Problem: which of 12 crystals of space group Pa-3 has a transverse speed of sound of 1.94 km/s, within 0.10 km/s? The transverse speed of sound is calculated with LDA in SIESTA, one candidate at a time. Previous calculations provide the mean nearest-neighbour distance of all candidates. They are collected in the following table.

| candidate | mean nearest-neighbour distance (Å) |
|---|---|
| RuSe2 | 2.4640 |
| PtTe2 | 2.7202 |
| TiSe2 | 2.5606 |
| HfS2 | 2.5249 |
| HfSe2 | 2.6512 |
| PdTe2 | 2.7162 |
| RuS2 | 2.2468 |
| GeO2 | 1.9222 |
| TiS2 | 2.4215 |
| RuO2 | 1.9627 |
| WS2 | 2.3868 |
| ZrTe2 | 2.8894 |

Earlier results for crystals of space group Pa-3 show that those with a larger mean nearest-neighbour distance mostly have a lower transverse speed of sound. This guides the choice of the next candidate. For GeO2, the first candidate, the calculated transverse speed of sound is 4.92 km/s. Too high. Next is a crystal with a larger mean nearest-neighbour distance, namely HfSe2 (2.6512 Å), which gives 2.07 km/s. Fitting a straight line to the last two results gives a mean nearest-neighbour distance of roughly 2.6845 Å. Of those left, PdTe2 (2.7162 Å) is nearest, and its value is 1.94 km/s. This is the crystal that was looked for. The search took three runs.